The strain along [0001] under uniaxial stress at which the uniaxial stress of WO3 (P6/mmm) reaches 4.376 GPa, within 1.000 GPa, was determined by calculations with PBEsol in SIESTA. Only -1.6, -0.8, +0.8 and +1.6 % are available as settings for these runs.

A first run was made at +1.6 % and gave 8.900 GPa.

Because the result so far was too high and more stretching needs more tensile stress, +0.8 % was chosen next. It gave 4.501 GPa. This lies within the tolerance, and the search was stopped after two runs.